For Li4H8Br3ClO4 (Pm), the share of Br replaced by I is varied until the band gap comes within 0.090 eV of 4.373 eV. All runs use PBEsol in VASP 6.6.1. No setting other than 0, 33.3, 66.7 and 100 % is open for a run.

Starting at 66.7 % gives a value of 3.998 eV. The result is too low. With only one point, the direction is unknown. A second run at 33.3 % gives 4.110 eV.

Not far enough yet. The next setting is 0 %, further in the same direction. It gives 4.547 eV. The results for 0 % and 33.3 % lie on either side of 4.373 eV. These two settings are neighbours, so nothing lies between them. Neither is close enough. 0 % comes closest, with 4.547 eV. Interpolating in a straight line gives about 13 %.